For ZnCdSn2O6 (R3), the strain along [0001] under uniaxial stress is varied until the density comes to 7.010 g/cm³, within 0.007 g/cm³. The calculations use PET-MAD-S 1.6+D3(BJ) in UPET 0.3.1. No settings other than 0, +1.2, +2.4 and +3.6 % can be run.

Starting at 0 % gives 7.062 g/cm³. The result so far is too high, and stretching a crystal usually lowers its density. This points to +2.4 %. Result: 6.965 g/cm³. The last two results, joined by a straight line, reach the target at about +1.3 %. At +1.2 %, the nearest available setting, the result is 7.013 g/cm³. This is within the tolerance, and the search ends after three runs.